**Crystals that contain molybdenum: looking for a given formation energy**

We are looking for a crystal among 11 crystals that contain molybdenum whose formation energy is -1.0971 eV/atom, give or take 0.0300 eV/atom. Each candidate is calculated separately with PBE in GPAW.

From earlier calculations we already know the mean nearest-neighbour distance of every candidate. The values are collected here:

```
candidate          mean nearest-neighbour distance (Å)
NbW2MoC4 (Cmm2)                                  2.201
W2MoSiGe5 (C2)                                   2.630
W3Mo (R-3m)                                      2.749
MoP (WC type)                                    2.461
WMoC2 (Imm2)                                     2.200
TiMo (CsCl type)                                 2.741
PdMoGe (P-62m)                                   2.512
W2MoSi5Ge (P1)                                   2.573
ZrTiMo2Si4 (Pmm2)                                2.590
MnAl9HgMo (P-6m2)                                2.613
MoTe2O9 (P-3m1)                                  1.896
```

We can use a trend from earlier results here. For crystals that contain molybdenum, those with a larger mean nearest-neighbour distance mostly also have a higher formation energy. For W2MoSi5Ge, the first crystal we try, the result is -0.2506 eV/atom. Too high. We pick WMoC2, whose mean nearest-neighbour distance is smaller at 2.200 Å, and obtain -0.2072 eV/atom. The result for WMoC2 breaks the rule of thumb, a reminder that the mean nearest-neighbour distance is not the only factor. The search continues. To bring the result down, we choose MoTe2O9, whose mean nearest-neighbour distance of 1.896 Å is smaller. Its result is -1.0791 eV/atom. With this result, the crystal we were after has been found.